### A search over pressure for a chosen lattice parameter b of ZrTiSi4 (Amm2)

For ZrTiSi4 (Amm2), the question was at which pressure its lattice parameter b would equal 3.52 Å, to within 0.01 Å. Runs with PBEsol in VASP were made to answer it. The calculations were restricted to the settings 0, 4, 8 and 12 GPa, and no other values were accessible.

The first run, at 0 GPa, gave 3.59 Å.

At this stage the result was too high. It is known that pressure usually shortens the lattice parameters, so the search moved to 4 GPa. There the value was 3.57 Å.

A straight line through the last two runs reached the target at about 14.0 GPa. The nearest available setting was 12 GPa, which gave 3.52 Å.

The search was therefore finished, having reached 3.52 Å within the tolerance.